This section describes a search: at which biaxial strain in the (111) plane does the strain normal to the plane of Si (Pm-3m) come to −3.322 %, within 0.400 %? The calculations were done with PBEsol, using GPAW 26.7.0. Keep in mind that calculations can be run only at -2, -1, +1 and +2 %, so the answer has to be one of these settings.

Our starting point is −1 %, which gives 1.310 %. The result so far is too high, and a crystal that is stretched in a plane usually gets thinner across it. On that basis the search continues with +1 %, which returns −1.379 %. Following a straight line through the last two runs leads to roughly +2.4 %. The closest available setting, +2 %, yields −3.135 %. The result lies within the tolerance, which completes the search after three runs.